**Search among crystals that contain hydrogen for a crystal with a given band gap**

We search 9 crystals that contain hydrogen for a band gap of 2.9 eV, within 0.1 eV, with one SCAN calculation in VASP per candidate. All crystal structures were relaxed beforehand with r2SCAN.

Known values of mean atomic mass for the candidates are given below.

| candidate | mean atomic mass (u) |
|---|---|
| HgGeH2O4 (Pmc2_1) | 42 |
| NaTeHO4 (P2_1/c) | 31 |
| NaLiH2S2 (Pm) | 16 |
| NaAgH2S2 (Pm) | 33 |
| NaHO (P2_1/m) | 13 |
| SnAs2H5CI3 (Amm2) | 56 |
| SnP2H5CI3 (Amm2) | 48 |
| HfH2 (I4/mmm) | 60 |
| SrGaSiH (P3m1) | 47 |

Among crystals that contain hydrogen, a higher mean atomic mass has mostly gone with a smaller band gap in earlier results. The choice is guided by this. For the first candidate, NaAgH2S2, the band gap is 2.0 eV. Being too low, the result calls for a lower mean atomic mass. NaTeHO4, with 31 u, gives 2.9 eV. The target is met by NaTeHO4, at 2.9 eV, after two runs.